Which of 13 crystals of space group Im-3m has an elastic constant C11 of 199 GPa, within 8 GPa? This was determined by calculating the elastic constant C11 of one candidate at a time in UPET 0.3.1 with PET-OMat-S. From earlier calculations, formation energy is available for every candidate and is given in the table below.

| candidate | formation energy (eV/atom) |
|---|---|
| AgS3 | 0.33 |
| Ti4Ni7Ge6 | −0.51 |
| Ta5W3 | −0.06 |
| PtRu7 | 0.59 |
| Zr4Ni7Ge6 | −0.63 |
| Mg7Pd3 | −0.42 |
| CoRu7 | 0.58 |
| Ga4NiIr3 | −0.35 |
| Zr4Pt7Ge6 | −0.72 |
| Al7Pd3 | −0.55 |
| Hf4Ni7Ge6 | −0.58 |
| Fe4Co3Pd | 0.04 |
| Hf4Co3Ni | −0.40 |

Earlier results for crystals of space group Im-3m indicate that those with a higher formation energy mostly have a lower elastic constant C11, and the choice was guided by this.

The first candidate is Zr4Ni7Ge6, for which an elastic constant C11 of 225 GPa is obtained. The value is too high. A candidate with a higher formation energy, Ti4Ni7Ge6 at −0.51 eV/atom, was calculated next and yields 231 GPa. For Ti4Ni7Ge6, the result went the wrong way despite its formation energy. Other factors besides formation energy clearly play a part, so further candidates are calculated. To bring the result down, Ga4NiIr3 was tried, having a higher formation energy of −0.35 eV/atom. It gives 205 GPa. This is therefore the crystal that was being looked for, with the target of 199 GPa met within tolerance.